The question here is which of 8 sheets that contain niobium has an in-plane Young's modulus of 50 N/m, within 2 N/m. The in-plane Young's modulus is calculated with PBEsol in VASP, one candidate at a time. From earlier calculations, the mean nearest-neighbour distance of each candidate is already known. Here they are:

```
candidate  mean nearest-neighbour distance (Å)
NbMoTe4                                 2.7276
NbS2Br2                                 2.3780
NbSeS                                   2.5003
NbS2Cl2                                 2.3133
NbTe2                                   2.7861
NbAsSe4                                 2.5273
NbS2I2                                  2.4673
NbSbC2                                  2.0877
```

For sheets that contain niobium, earlier results suggest that the mean nearest-neighbour distance and the in-plane Young's modulus mostly move in opposite directions: a larger mean nearest-neighbour distance tends to mean a lower in-plane Young's modulus. I chose the candidates with this in mind.

I started with NbTe2, which gave 41 N/m.

The value is too low, so the next choice was NbAsSe4, whose mean nearest-neighbour distance is smaller at 2.5273 Å. It came out at 50 N/m.

That matches the target of 50 N/m within the tolerance, so this is the crystal I was looking for. It took two runs to find it.